The task is to pick, from 9 crystals that contain potassium, a crystal whose mean nearest-neighbour distance is 2.790 Å, within 0.040 Å. The mean nearest-neighbour distance is computed with PW91 in GPAW, one candidate after another. Each candidate's mean atomic mass is known beforehand and shown below.

| candidate | structure | mean atomic mass (u) |
|---|---|---|
| KI | CsCl type | 83.0 |
| K4SnS4 | P-43m | 44.8 |
| K2Te | antifluorite | 68.6 |
| CsKCl2 | P4/mmm | 60.7 |
| K5AgS3 | P-62m | 44.4 |
| K2Se | antifluorite | 52.4 |
| KCl | rock salt | 37.3 |
| CsK3 | Fm-3m | 62.6 |
| KZnF3 | cubic perovskite | 32.3 |

In crystals that contain potassium, the mean atomic mass and mean nearest-neighbour distance have tended to move together in earlier results: a higher mean atomic mass mostly means a larger mean nearest-neighbour distance. That guides the search.

For the first calculation I took KI. The result is 3.751 Å. The value is above the target. A crystal with a lower mean atomic mass is needed, so I took CsKCl2 (mean atomic mass of 60.7 u), and it gives 3.384 Å. Since the result is too high, I moved to a crystal with a lower mean atomic mass, namely K4SnS4 (44.8 u), which gives 2.789 Å. So this is the one, and the search ends after three runs.